Finding the pressure that gives HfSnSe3S (P3m1) a target lattice parameter c

Which pressure gives HfSnSe3S (P3m1) a lattice parameter c of 11.2657 Å, within 0.0300 Å? We address this with PET-OMat-S+D3(BJ) calculations in UPET. Calculations are available only at 0, 1.5, 3 and 4.5 GPa.

At 0 GPa, the first calculation yields 11.9510 Å. The result to date is too high. The next step follows from the fact that pressure usually shortens the lattice parameters. Setting 1.5 GPa gives 11.6647 Å. A linear estimate from the last two runs points to about 3.6 GPa. We run the closest available setting, 3 GPa. This yields 11.4397 Å. A straight line through the last two runs reaches the target near 4.2 GPa. The nearest available setting is 4.5 GPa. It gives 11.2678 Å. With this result inside the tolerance, the search stops.